We search for the strain along [010] under uniaxial stress that sets the band gap of ScB7N8 (Cm) to 1.309 eV within 0.020 eV. Each run uses LDA in SIESTA. All structures had been relaxed with PBE+D3(BJ) before these calculations. Calculations are available only at 0, +1, +2 and +3 %.

At 0 %, the first calculation yields 0.935 eV.

The first run used a setting at one end of the range and gave a value that is too low. Only settings on one side remain. The next run therefore uses +2 %, which gives 1.305 eV.

The target, 1.309 eV, is thus met within the tolerance. In total the search took two runs.